Using G0W0@PBE in VASP, we looked for the biaxial strain in the (110) plane at which the minimum direct gap of TiSiC2 (P-4m2) comes to 0.73 eV, allowing a deviation of 0.01 eV. The geometries used here come from earlier relaxations with PBEsol. The available runs are restricted to -3, -2, -1 and 0 %, and intermediate settings were not computed.

Starting at 0 %, we obtain 0.86 eV. With the first run at an extreme setting giving too high a value, there was only one way to go, and -1 % was run next, giving 0.82 eV. From a straight line through the two latest points, the target should lie at about -3.2 %. The closest setting, -3 %, gives 0.72 eV. This is within the tolerance, which ends the search after three runs.

Taken together, the runs described above are shown in the table below in the sequence in which they were done.

\begin{tabular}{lr}
\hline
strain (\%) & minimum direct gap (eV) \\
\hline
0 & 0.86 \\
-1 & 0.82 \\
-3 & 0.72 \\
\hline
\end{tabular}